Adjusting pressure to reach a target mean nearest-neighbour distance for LuAgPF (R3m)

I want the pressure that brings the mean nearest-neighbour distance of LuAgPF (R3m) to 2.400 Å, within 0.002 Å, and I find it through PBE+D3(BJ) calculations in VASP. The available settings are 0, 2, 4 and 8 GPa. I cannot run the calculation at any other value.

At 0 GPa, the first calculation yields 2.432 Å.

The value so far is too high. Since pressure usually brings the atoms closer together, I moved to 4 GPa, which gave 2.414 Å.

A linear estimate from the last two runs puts the target near 7.1 GPa, so I run at 8 GPa, the closest setting available. It gives 2.400 Å.

The value is within the tolerance, which completes the search in three runs.